At which biaxial strain in its plane does the mean nearest-neighbour distance of Cr4S3Br4O (single layer) come to 2.2624 Å, within 0.0009 Å? Calculations with LDA in CP2K 2026.2 answer the question. A run is possible at 0, +0.5, +1 and +2 %, and at no setting in between or beyond.

The first run, at 0 %, gives 2.2585 Å. The value so far is too low. Since stretching a crystal usually moves its atoms apart, the search moves to +1 %, which gives 2.2675 Å.

A straight line through the two latest runs hits the target at roughly +0.43 %. At +0.5 %, the nearest available setting, the result is 2.2630 Å. That matches the target of 2.2624 Å within the tolerance, and the search ends after three runs.